I want the biaxial strain in the (001) plane at which In4SbAs3 (Amm2) has a mean nearest-neighbour distance of 2.641 Å, to within 0.002 Å. To find it, I run PBEsol calculations in GPAW. The settings available to me are -4.5, -3, -1.5 and 0 %, and nothing in between.

My first calculation is at 0 %, and the result is 2.653 Å. So far the value is too high. From physics, stretching a crystal usually moves its atoms apart. I therefore continue with -3 %, and the result is 2.631 Å.

The straight line through the last two runs crosses the target at about -1.6 %. I therefore calculate at -1.5 %, the nearest setting, which yields 2.642 Å. That is close enough to the target of 2.641 Å, and I stop.

All runs from the steps above are listed below in the order I made them.

```
strain (%)  mean nearest-neighbour distance (Å)
0                                         2.653
-3                                        2.631
-1.5                                      2.642
```